**Tuning NiCu (P4/mmm) to a set density through the biaxial strain in the (100) plane**

For NiCu (P4/mmm), the biaxial strain in the (100) plane is changed until the density comes to 8.879 g/cm³, within 0.030 g/cm³. Method: PET-OMAD-S. Program: UPET 0.3.1. Runs are available only at 0, +1.5, +3 and +4.5 %.

Starting at 0 % gives 9.435 g/cm³.

Current value: too high. It is known that stretching a crystal usually lowers its density. That points to +3 %, which gives 9.072 g/cm³.

The last two runs, joined by a straight line, point to about +4.6 %. The closest available setting is +4.5 %, which gives 8.870 g/cm³.

That is close enough to 8.879 g/cm³. Search done after three runs.

For reference, the table repeats all runs in the order they were carried out.

```
strain (%)	density (g/cm³)
0	9.435
3	9.072
4.5	8.870
```